**Targeting a prescribed band gap of LaAlO3 (cubic perovskite) via the biaxial strain in the (111) plane**

For LaAlO3 (cubic perovskite), the biaxial strain in the (111) plane required for a band gap of 3.415 eV within 0.020 eV is located by successive PBEsol runs in SIESTA. Calculations are available only at the following settings: 0, +1.5, +3 and +4.5 %.

The search starts at +4.5 %, giving 3.109 eV.

With the first result, obtained at the end of the range, lying below the target, the remaining candidates all lie on one side. +3 % follows and yields 3.212 eV.

Taking the last two results as linear gives about 0.0 % for the target. The nearest available setting is 0 %, with 3.410 eV.

This meets the target of 3.415 eV within tolerance, and the search stops.